Which of 11 films with (010) faces has an ionisation energy of 7.600 eV, within 0.070 eV? We answer this one candidate at a time. Each calculation uses LDA in CP2K. From earlier calculations we have the following band gaps.

| candidate | crystal structure | film | band gap (eV) |
|---|---|---|---|
| GaIn2As3(010) | Imm2 | 12.6 Å | 0.469 |
| CdAs(010) | Pbca | 7.8 Å | 0.678 |
| CdSiN2(010) | Pna2_1 | 6.7 Å | 1.531 |
| SnPb2S3(010) | Immm | 8.8 Å | 0.488 |
| ZrTiO4(010) | Pc | 14.8 Å | 2.637 |
| Ga2In3As2P3(010) | Imm2 | 4.0 Å | 1.252 |
| Ga2S3(010) | Cc | 9.5 Å | 1.785 |
| ZnBi(010) | Pbca | 7.9 Å | 0.218 |
| AlIn3As4(010) | Cm | 6.3 Å | 0.317 |
| Zn3Hg2SeS4(010) | Imm2 | 4.0 Å | 1.550 |
| Y2Al4Ga3N9(010) | – | 14 Å, Y at the surface | 1.171 |

The choice rests on earlier results for films with (010) faces. There, a larger band gap mostly comes with a higher ionisation energy.

The first calculation is for CdSiN2(010). It yields 5.994 eV. Too low. The next candidate needs a larger band gap. We take ZrTiO4(010), at 2.637 eV. The result is 7.556 eV. That is the crystal we wanted. The search took two runs.